This report covers a search among 12 crystals of space group Imm2 for a maximum zone-centre phonon frequency without LO shift of 466 cm⁻¹ within 20 cm⁻¹. Each candidate is calculated separately with MACE-MPA-0 in MACE.

For each candidate, the volume per atom from earlier calculations is as follows.

| candidate | volume per atom (Å³) |
|---|---|
| Si4Ge3Sn3 | 25.211 |
| SiGeSn2Se8 | 25.874 |
| ScAlGaN3 | 9.986 |
| HfTiWO6 | 10.363 |
| ZnCd4Te5 | 35.264 |
| NbNiPt | 14.768 |
| Ba3In2Te3O3 | 30.275 |
| Ga2InAs3 | 25.674 |
| SrCuPbO3 | 15.256 |
| ZrSi4Ge4C | 20.145 |
| Mg2CdSnO4 | 16.392 |
| GePb3C2 | 22.322 |

In earlier results for crystals of space group Imm2, volumes per atom and maximum zone-centre phonon frequencies without LO shift mostly moved in opposite directions: a larger volume per atom, a lower maximum zone-centre phonon frequency without LO shift. This trend guides the selection here.

Starting with Mg2CdSnO4, the calculated maximum zone-centre phonon frequency without LO shift is 560 cm⁻¹. The result is too high. GePb3C2, with a larger volume per atom (22.322 Å³), follows and gives 401 cm⁻¹. A straight line through the last two results puts the target at a volume per atom of about 19.898 Å³. Of the remaining candidates, ZrSi4Ge4C (20.145 Å³) is nearest. It gives 479 cm⁻¹. That matches the target of 466 cm⁻¹, so this crystal is the one sought. The search is complete after three runs.